For SnS2 (single layer), we search for the biaxial strain in its plane that gives a film height of 2.86 Å within 0.01 Å. The calculations use LDA in GPAW. Only the settings 0, +0.75, +1.5 and +3 % are open to calculation.

At +1.5 %, the first run yields 2.89 Å. This lies above the target, and a single run does not show which way to go, so we make a second run at +0.75 %, which gives 2.91 Å. A straight line through the two latest results crosses the target near +2.63 %. We therefore calculate at +3 %, the nearest setting, and get 2.85 Å. With this value inside the tolerance, no further run is needed.